**Search among films that contain tellurium for a given electron affinity**

This section looks among 15 films that contain tellurium for one whose electron affinity lies within 0.040 eV of 3.831 eV. Each candidate was calculated in turn with HSEsol in VASP. Before these calculations, I relaxed the crystal structures with PBEsol.

For each candidate, the band gap was already available from earlier calculations. These values are as follows.

| candidate | crystal structure | film | band gap (eV) |
|---|---|---|---|
| ZnHg2Te2Se(100) | Imm2 | 8.8 Å | 1.382 |
| RbInTe2(101) | – | 8 Å, Rb at the surface | 2.080 |
| ZnCdHgTe3(11-20) | P3m1 | 4.5 Å | 2.539 |
| Pb5Te4Se(11-20) | R-3m | 9.0 Å | 1.289 |
| TaAlTeO3(001) | – | 10 Å, Te at the surface | 0.576 |
| HgCdTe2(100) | Pmn2_1 | 4.6 Å | 2.601 |
| SnPbTeSe(11-20) | R3m | 8.8 Å | 1.140 |
| RbIn3Au2Te6(101) | – | 8 Å, Au at the surface | 1.846 |
| MgHgTeSe(11-20) | P3m1 | 4.4 Å | 2.868 |
| Ge3TeSeS(010) | Cm | 9.9 Å | 0.910 |
| Sn2Sb2Te5(010) | Cm | 12.4 Å | 0.837 |
| Ge5Te2Se2S(010) | Cm | 4.0 Å | 1.940 |
| SrTe(110) | rock salt | 9.4 Å | 2.403 |
| Zn2Hg2TeS3(11-20) | – | 8 Å, Te at the surface | 2.313 |
| RhAsTe(001) | P2_13 | 15.4 Å | 0.567 |

Earlier results show a tendency among films that contain tellurium: a larger band gap mostly goes with a smaller electron affinity. This served as a guide for the choice.

A first calculation for Ge3TeSeS(010) gave 4.133 eV.

To bring the value down, I chose Pb5Te4Se(11-20), whose band gap is larger at 1.289 eV. Its result was 3.831 eV.

Its value matches the target of 3.831 eV within the tolerance, so this is the crystal I was looking for.